The aim is to find the biaxial strain in the (100) plane at which the in-plane stress of MgZn3O4 (I-42m) reaches 1.4 GPa, within 0.3 GPa, using PET-OMat-S+D3(BJ) calculations in UPET 0.3.1. Runs are possible only at the following settings: -3, -1.5, +1.5 and +3 %.

The search begins at -3 %, which gives -3.5 GPa. So far the result is too low. It is known that more stretching needs more tensile stress. Following this, the search moves to -1.5 % and obtains -1.6 GPa. Using a straight line through the two latest results gives about +0.9 %, and the run at +1.5 %, the nearest setting, gives 1.5 GPa. With this result inside the tolerance, no further runs are needed.